The question is at which share of S replaced by N the lattice parameter a of Sc2SnS4 (P4/mmm) reaches 5.1715 Å, within 0.0070 Å. Calculations with PBEsol in Quantum ESPRESSO answer it. Calculations can be performed at 0, 6.25, 12.5 and 25 % and at no other setting.

At 12.5 %, the first run gives 5.1012 Å.

The value falls short of the target. One result does not fix the direction. A second run at 6.25 % yields 5.1700 Å.

This matches the target of 5.1715 Å closely enough. The search ends.